At which strain along [11-20] under uniaxial stress does Lu2YF9 (P-3m1) attain a density of 5.95 g/cm³ (tolerance 0.01 g/cm³)? This is addressed with PBEsol calculations performed in GPAW. Calculations are available only at the following settings: 0, +1, +2 and +3 %.

An initial run at 0 % gives 6.05 g/cm³. It is known that stretching a crystal usually lowers its density. As the value so far is too high, the search moves to +1 %, which gives 6.02 g/cm³. A straight line through the last two runs reaches the target at about +3.3 %. The nearest available setting, +3 %, gives 5.95 g/cm³. This meets the target of 5.95 g/cm³ within tolerance, and the search stops.